Here the task is to pick, out of 15 point defects in crystals that contain oxygen, one whose defect formation energy is 6.1 eV, within 0.6 eV. Each candidate is run separately with PBEsol in VASP 6.6.1.

Based on earlier calculations, the candidates have the following outward shift of the neighbours:

| candidate | crystal structure | defect | mean outward shift of neighbours (Å) |
|---|---|---|---|
| La2Ti2SiO9 | C2/m | La vacancy (7-fold site), cell of 27 atoms | 0.16 |
| LiO | P-62m | O vacancy (site 1 of 2), cell of 35 atoms | -0.07 |
| Ta3SbO10 | Pm | O vacancy (site 6 of 10), cell of 27 atoms | -0.30 |
| Cd2SnO4 | Pbam | O vacancy (4-fold site), cell of 27 atoms | -0.03 |
| MoPO5 | P4/n | Mo vacancy, cell of 27 atoms | 0.08 |
| Na3Ag3I2O2 | P-4m2 | Ag vacancy (10-fold site), cell of 29 atoms | 0.12 |
| MgAlInO4 | R3m | In-on-Mg antisite, cell of 28 atoms | 0.10 |
| SiGeSn2O8 | I-4 | Sn vacancy (8-fold site), cell of 23 atoms | 0.11 |
| Si2GeO6 | C2 | Si-on-Ge antisite, cell of 36 atoms | -0.12 |
| Mg3Pb2As2O2 | I4/mmm | Mg vacancy (4-fold site), cell of 35 atoms | 0.12 |
| Sc2CdO4 | spinel | Sc-on-Cd antisite, cell of 28 atoms | -0.16 |
| Na3BiO4 | P2/c | O vacancy (4-fold site), cell of 31 atoms | 0.04 |
| HfSi2GeO8 | Pmm2 | O vacancy (site 4 of 8), cell of 23 atoms | 0.06 |
| GaInO3 | R3c | Ga-on-In antisite, cell of 40 atoms | -0.12 |
| ZrTi3O8 | Cm | O vacancy (site 2 of 8), cell of 35 atoms | 0.04 |

Going by earlier results for point defects in crystals that contain oxygen, those with a larger outward shift of the neighbours mostly have a higher defect formation energy. This guides which one to try.

1. Starting with the Mo vacancy in MoPO5, the result is 9.7 eV.
2. Since the result is above the target, I picked the O vacancy in Cd2SnO4, with a smaller outward shift of the neighbours of -0.03 Å, and got 3.8 eV.
3. Since the result is below the target, I picked the O vacancy in ZrTi3O8, with a larger outward shift of the neighbours of 0.04 Å, and got 5.7 eV.

It falls within the tolerance, so the crystal has been found.